### Crystals that contain indium screened for a given minimum direct gap

Calculations with HSE06 in PySCF 2.15.1 were run one candidate at a time to find which of 12 crystals that contain indium had a minimum direct gap of 0.43 eV, within 0.06 eV. The crystal structures had been relaxed beforehand with PBE+D3(BJ). The mean atomic mass of each candidate was already known and is listed below.

| candidate | structure | mean atomic mass (u) |
|---|---|---|
| InAgCl4 | C2/m | 60.7 |
| Ga3InS4 | P3m1 | 56.5 |
| In4Se3S | R3m | 91.0 |
| Ga3InTe4 | P3m1 | 104.3 |
| Ga3InSe4 | P3m1 | 80.0 |
| InS | C2/m | 73.4 |
| In2TeSe | R3m | 109.1 |
| In4Te2SeS | P3m1 | 103.2 |
| In2SbI | P6_3mc | 119.6 |
| InS | P6_3/mmc | 73.4 |
| InSe | P-6m2 | 96.9 |
| In2SeS | P-3m1 | 85.2 |

We used a trend seen in earlier results for crystals that contain indium: a higher mean atomic mass mostly went with a smaller minimum direct gap.

The calculation for the first candidate, In4Se3S, gave 0.74 eV. The result was above the target, and we moved to a higher mean atomic mass with InSe (96.9 u), which gave 0.92 eV. Against expectation from the rule of thumb, the value for InSe moved away from the target, so other factors besides mean atomic mass played a part. The search was continued. Because the last result was too high, In2TeSe, with a higher mean atomic mass of 109.1 u, was calculated next and gave 0.47 eV. This was the crystal we had been looking for, and the search ended there.